Among 15 films with (001) faces that contain iridium, we look for a density of states near the Fermi level of 1.485 states/eV per atom within 0.040 states/eV per atom. Candidates are run one after another, with PBEsol in VASP. Earlier calculations provide the following values of mean nearest-neighbour distance for the candidates.

| candidate | crystal structure | film | mean nearest-neighbour distance (Å) |
|---|---|---|---|
| Ni3IrSi4(001) | – | 9 Å, Ir at the surface | 2.3356 |
| Co2IrRuSi4(001) | – | 9 Å, Ir at the surface | 2.3326 |
| Ir2Ru3(001) | – | 9 Å, Ir at the surface | 2.6283 |
| Ir(001) | fcc | 7.7 Å | 2.6415 |
| CoIr2(001) | C2/c | 8.6 Å | 2.5700 |
| IrMo(001) | Pmma | 4.8 Å | 2.6387 |
| TiIrSi2(001) | P2_1/m | 12.0 Å | 2.4065 |
| Pd3Ir2(001) | Immm | 13.6 Å | 2.6609 |
| IrGe(001) | – | 9 Å, Ge at the surface | 2.4560 |
| Ir3Ge2Pb(001) | – | 9 Å, Pb at the surface | 2.4949 |
| Ir3Ru2(001) | – | 10 Å, Ru at the surface | 2.6248 |
| Co2PtIr(001) | – | 9 Å, Ir at the surface | 2.4900 |
| IrSi(001) | Pnma | 12.5 Å | 2.3942 |
| Ir3SiGe2(001) | – | 9 Å, Si at the surface | 2.4142 |
| NiPd2IrGe2(001) | P-4m2 | 12.7 Å | 2.4682 |

In films with (001) faces that contain iridium, a higher density of states near the Fermi level mostly goes with a larger mean nearest-neighbour distance, according to earlier results. This guides the search. We start with IrSi(001), which gives 0.472 states/eV per atom. That falls short. A larger mean nearest-neighbour distance should help, so we take Pd3Ir2(001) with 2.6609 Å. It yields 1.500 states/eV per atom. That is the crystal we were after. The search ends.